This section determines, by r2SCAN+rVV10 calculations in VASP, the pressure that brings the lattice parameter c of Mg2C3 (Pnnm) to 3.561 Å with a tolerance of 0.020 Å. It should be borne in mind that the workflow permits runs at 0, 3, 6 and 12 GPa alone.

A first calculation at 0 GPa returns 3.699 Å. The value so far is too high. Since pressure usually shortens the lattice parameters, the next setting lies on the side this indicates, and 6 GPa gives 3.608 Å. On a linear estimate from the two most recent runs, the target lies near 9.1 GPa. A run at 12 GPa, the nearest available setting, gives 3.532 Å. No setting meets the tolerance. The target of 3.561 Å lies between the results for the neighbouring settings 6 GPa and 12 GPa, but neither is close enough. The nearer is 12 GPa, at 3.532 Å. A straight line between the two results reaches the target at about 9.7 GPa.